**Finding the biaxial strain in the (10-10) plane that gives PdAs2O6 (P-31m) a chosen density**

Using PBEsol in Quantum ESPRESSO 7.5, we look for the biaxial strain in the (10-10) plane at which PdAs2O6 (P-31m) has a density of 6.170 g/cm³, give or take 0.007 g/cm³. In this workflow the setting can take the values -1, -0.5, 0, +0.5 and +1 % and nothing in between.

The first run, at +1 %, gives 6.033 g/cm³. The current value is too low. Since stretching a crystal usually lowers its density, the next setting has to lie on the side that corrects this, which is +0.5 %. It gives 6.068 g/cm³. From a straight line through the last two points, the target should lie near -0.96 %. The nearest setting we can use is -1 %, and it gives 6.173 g/cm³. Since this is close enough to 6.170 g/cm³, within the tolerance, no further runs are needed. The search took three runs in total.